# Determination of the strain along [0001] under uniaxial stress at which AlBN2 (P3m1) attains a prescribed minimum direct gap

It is asked at which strain along [0001] under uniaxial stress the minimum direct gap of AlBN2 (P3m1) reaches 6.93 eV, within 0.04 eV. The question is answered by calculations with PBE0@PBE in GPAW. The structures used here had previously been relaxed with PBEsol. The settings open to calculation are restricted to -1.2, 0, +1.2 and +2.4 %.

A value of 7.19 eV results from the first run, at 0 %. The value obtained is too high. To establish which way to go, a further run is carried out at -1.2 %, which yields 7.30 eV. A linear estimate from the last two runs places the target at about +2.8 %. The run is therefore made at +2.4 %, the nearest available setting, and yields 6.84 eV. From a straight line through the two most recent results, the target is expected at about +1.7 %. At +1.2 %, the closest setting available, 7.03 eV is obtained. No setting meets the tolerance. The settings +1.2 % and +2.4 % are neighbours, and their results enclose the target of 6.93 eV without either coming close enough. Of the two, +2.4 % comes closest, giving 6.84 eV. Interpolating linearly between them, the target would be reached at about +1.8 %.